This exercise looks for a mean nearest-neighbour distance of 1.82 Å, within 0.02 Å, among 13 crystals that contain oxygen. Candidates are run one after the other with SevenNet-0 in SevenNet. For guidance we use the mean atomic mass, which is known for all candidates:

| candidate | structure | mean atomic mass (u) |
|---|---|---|
| LuTaO4 | P-4m2 | 70 |
| Sr4RhSbO8 | C2/m | 50 |
| Ba2CaIrO6 | Fm-3m | 60 |
| Ba3Ta2O8 | R-3m | 69 |
| TiO2 | P3_221 | 27 |
| Ca3Cu2HgO6 | P2/m | 45 |
| LaSiO | R-3m | 61 |
| Y2Si3P4O3 | P-42_1m | 36 |
| Ga2CdO4 | spinel | 45 |
| Sr2HfTiO6 | P4/m | 50 |
| HfTiO4 | Pmn2_1 | 48 |
| NaCdAsO4 | Pnma | 39 |
| ZrTiSi2O8 | I-4m2 | 27 |

Within crystals that contain oxygen, earlier results show that the mean nearest-neighbour distance is mostly larger when the mean atomic mass is higher. Candidates are chosen with this in mind. First we calculate Sr4RhSbO8: the mean nearest-neighbour distance is 2.15 Å. The result exceeds the target. We pick a crystal with a lower mean atomic mass, TiO2 at 27 u, and obtain 1.82 Å. This is the crystal the search was looking for.